Screening crystals of space group Cm for a given effective electron mass

This section searches 10 crystals of space group Cm for an effective electron mass of 0.17 mₑ, with a tolerance of 0.02 mₑ. The effective electron mass of each candidate is computed in turn with the unnamed plane-wave code at the r2SCAN+D4 level. The crystal structures had been relaxed with r2SCAN before these calculations.

The table below lists the band gap of each candidate, taken from earlier calculations.

<table>
<tr><th>candidate</th><th>band gap (eV)</th></tr>
<tr><td>Mg5HgSe2S4</td><td>2.07</td></tr>
<tr><td>CuAg2Se3C3N3</td><td>2.03</td></tr>
<tr><td>MgZn4HgSe2S4</td><td>1.54</td></tr>
<tr><td>Mg3Zn2HgSe2S4</td><td>1.79</td></tr>
<tr><td>Cd6TeSe2S3</td><td>0.95</td></tr>
<tr><td>CuAg2SeC3S2N3</td><td>2.25</td></tr>
<tr><td>Ba2CuAgO3</td><td>1.89</td></tr>
<tr><td>Mg4ZnHgSe2S4</td><td>2.02</td></tr>
<tr><td>CuAg2Se2C3SN3</td><td>2.16</td></tr>
<tr><td>Ga5As4P</td><td>1.21</td></tr>
</table>

For crystals of space group Cm, earlier results indicate that the effective electron mass is mostly larger when the band gap is larger. This rule guided the next choice. The search begins with CuAg2Se3C3N3, which gives 0.47 mₑ. Too high a value calls for a smaller band gap. The next candidate, MgZn4HgSe2S4 with 1.54 eV, gives 0.17 mₑ. The search ends here, as this crystal fits the target. In total, two runs were made.